Finding the right pressure for a chosen density in GaS (P6_3/mmc)

We look for the pressure that gives GaS (P6_3/mmc) a density of 5.2 g/cm³, within 0.1 g/cm³. Each run is an r2SCAN+rVV10 calculation in the unnamed plane-wave code. Runs were possible at a fixed set of settings only. These were -1, 0, 0.9, 2.1, 4.5, 9, 15, 22.5 and 30 GPa.

A first calculation at 4.5 GPa gives 4.3 g/cm³.

It is known that pressure raises the density. With the value too low, the search turns to 9 GPa. The result there is 4.5 g/cm³.

Fitting a straight line to the last two runs gives about 24.75 GPa. So the next run is at 22.5 GPa. It gives 5.1 g/cm³.

That is within the tolerance, and the search ends.

The following table gathers the runs described above, in the order they were done.

```
pressure (GPa)  density (g/cm³)
4.5                         4.3
9                           4.5
22.5                        5.1
```